Target: an effective electron mass of 0.381 mₑ for Ge2SnO6 (C2), within 0.009 mₑ, set by share of O replaced by S. Runs use r2SCAN in GPAW. Settings other than 33.3, 66.7, 83.3 and 100 % are not available.

The first run, at 100 %, gives 0.460 mₑ.

With the first run at an extreme setting giving too high a value, the search can continue on one side only. It continues with 83.3 %, which gives 0.459 mₑ.

Moving further in the same direction, a run at 33.3 % gives 0.364 mₑ.

With the target between the results at 33.3 % and 83.3 %, the next run at 66.7 % gives 0.409 mₑ.

No setting meets the tolerance. The target 0.381 mₑ lies between the results for 33.3 % and 66.7 %, but neither is close enough. The nearest is 33.3 %, with 0.364 mₑ. Linear interpolation reaches the target at about 46 %.